The question is which of 10 crystals that contain cobalt has a density of 8.7 g/cm³, within 0.2 g/cm³. The density is calculated with PET-OMat-S in UPET, for one candidate at a time.

The following table gives the mean atomic mass of every candidate. This property is known in advance.

```
candidate           mean atomic mass (u)
ZnCo6P4 (P-6m2)                       49
TaAlCoIr (P4mm)                      115
FeCoNi2 (F-43m)                       58
Fe4CoNi2Pt (P4mm)                     74
Al2CoCu (Pmn2_1)                      44
CoAuTe4 (P2_1/c)                     128
AlGa2Co3 (I4/mmm)                     57
Co2AsP (P-6m2)                        56
Co3NiAu2Sn2 (Fmmm)                   108
Co2NiCu2Ru3 (C222)                    76
```

The choice is guided by earlier results. For crystals that contain cobalt, those with a higher mean atomic mass mostly show a higher density.

The search starts with Al2CoCu. It gives 5.8 g/cm³. This falls short of the target. The next crystal, Co2NiCu2Ru3, has a higher mean atomic mass of 76 u. Its result is 10.3 g/cm³. On a straight line through the last two points, the target lies at a mean atomic mass of about 65 u. FeCoNi2, with 58 u, is nearest among those left. Its result is 8.6 g/cm³. This crystal fits. Three runs were made in all.